For Mn3ZnF8 (P-42m), the volume per atom depends on the strain along [001] under uniaxial stress. Runs with SevenNet-0 in SevenNet are used to find where it equals 12.07 Å³, within 0.01 Å³. The settings open to calculation are -2.4, -1.2, 0, +1.2 and +2.4 %.

Starting at −1.2 %, we obtain 12.12 Å³. The value so far is too high. It is known that stretching a crystal usually gives it more volume. The next setting is therefore −2.4 %, on the side this points to. It gives 12.07 Å³. This value is close enough to the target of 12.07 Å³. No further run is needed.